Finding the biaxial strain in the (010) plane that gives a target volume per atom for Zn3Te2S (Cm)

For Zn3Te2S (Cm), I searched for the biaxial strain in the (010) plane that gives a volume per atom of 25.75 Å³ within 0.10 Å³, using PET-OMat-S in UPET 0.3.1. Only -3, -1.5, 0, +1.5 and +3 % can be run, and nothing in between.

At 0 % the result is 26.23 Å³.

The last value is too high, and stretching a crystal usually gives it more volume. The next setting is therefore −1.5 %, with a result of 25.73 Å³.

That is close enough to 25.75 Å³ to be within the tolerance, so no further runs are needed.

The exact value 25.75 Å³ lies at about −1.44 %, by interpolation between runs.